# Looking for the right maximum zone-centre phonon frequency without LO shift among crystals that contain calcium

The question is which of 14 crystals that contain calcium reaches a maximum zone-centre phonon frequency without LO shift of 232 cm⁻¹, give or take 30 cm⁻¹. Each candidate gets its own MACE-MPA-0 calculation in MACE 0.3.16. Earlier calculations give us the bulk modulus for each candidate, listed here:

\begin{tabular}{lrr}
\hline
candidate & structure & bulk modulus (GPa) \\
\hline
Ca4BiAs & I4mm & 32.13 \\
CaZrSb2 & R-3m & 50.78 \\
CaFe2Se4 & spinel & 53.92 \\
CaMgZr2P4 & P4/mmm & 90.62 \\
Ca4As2Se & P-6m2 & 36.09 \\
CaCu2GeSe2S2 & C2 & 46.58 \\
Ca3Li3SbAsP & P-6 & 43.53 \\
CaZr2PbO6 & Cmmm & 150.31 \\
Ca2OsH6 & Fm-3m & 60.53 \\
CaMg4Sc & F-43m & 36.34 \\
Ba2CaWO6 & Fm-3m & 107.53 \\
Ba2CaSn3O9 & P4/mmm & 139.14 \\
CaPbO2 & P-6m2 & 96.24 \\
CaSc2Si2O8 & P-3c1 & 77.80 \\
\hline
\end{tabular}

Looking at earlier results for crystals that contain calcium, we see that a higher bulk modulus usually comes with a higher maximum zone-centre phonon frequency without LO shift. That tells us where to look. We start with CaMgZr2P4, and its maximum zone-centre phonon frequency without LO shift comes out at 369 cm⁻¹. The value being too high, the search turns to CaSc2Si2O8, which has a lower bulk modulus (77.80 GPa). Its calculated value is 1058 cm⁻¹. So CaSc2Si2O8 took us further from the target, even though bulk modulus said otherwise. Bulk modulus is only a rough guide, and the search continues. Since the result is above the target, we pick Ca4As2Se with its lower bulk modulus of 36.09 GPa. That gives 301 cm⁻¹. Fitting a straight line through the last two results, we'd want a bulk modulus of roughly 32.29 GPa. Ca4BiAs comes closest among the rest at 32.13 GPa. It gives 210 cm⁻¹. So the search stops here: this crystal is the one, found after four runs.